### Finding a set bulk modulus among crystals of space group P-6m2 that contain carbon

Among 13 crystals of space group P-6m2 that contain carbon, which one has a bulk modulus of 208.7 GPa, within 10.0 GPa? PBEsol calculations in the unnamed code are run for one candidate at a time.

Volume per atom for each candidate, from earlier calculations:

```
candidate  volume per atom (Å³)
AlRuWC                   12.106
MgTi4InC2                14.925
CrMoCN                    8.983
V2CN                     10.016
TiV2CN2                   8.954
HfAlWC                   14.427
LiIn2TlC2                17.579
ZrAlWC                   14.743
TiAlWC                   13.193
TaRuWC                   13.109
Ti4AlInC2                14.145
TaNbRuC                  13.528
TaW2CN2                  10.301
```

For crystals of space group P-6m2 that contain carbon, earlier results indicate that the bulk modulus is mostly lower where the volume per atom is larger. The search uses this to decide which candidate to try.

Starting with TaRuWC gives a bulk modulus of 304.2 GPa. Too high. Next is a crystal with a larger volume per atom, MgTi4InC2 at 14.925 Å³. Result: 117.6 GPa. A straight line through the last two points meets the target near a volume per atom of 14.038 Å³. Among those left, Ti4AlInC2 is nearest with 14.145 Å³. Its result is 142.8 GPa. This is too low. The next candidate is TiAlWC, whose volume per atom is smaller, at 13.193 Å³. It gives 187.4 GPa. No match found. Going by the results so far and the search rule, the wanted crystal should have a volume per atom from 13.109 Å³ to 13.193 Å³. No untried candidate has a volume per atom in this range. The closest result was 187.4 GPa, for TiAlWC.